# Matching the volume per atom of Zn4PdPt3 (Pmm2) to a target by changing the biaxial strain in the (001) plane

The aim is to find the biaxial strain in the (001) plane at which Zn4PdPt3 (Pmm2) has a volume per atom of 14.98 Å³, to within 0.01 Å³. Calculations use SevenNet-l3i5 in SevenNet. Runs are possible only at 0, +0.75, +1.5 and +2.25 %.

We start at +2.25 %. The result is 15.02 Å³.

The last result is too high, and stretching a crystal usually gives it more volume. The next setting is +1.5 %. It yields 14.98 Å³. The result meets the target of 14.98 Å³ within the tolerance. The search ends after two runs.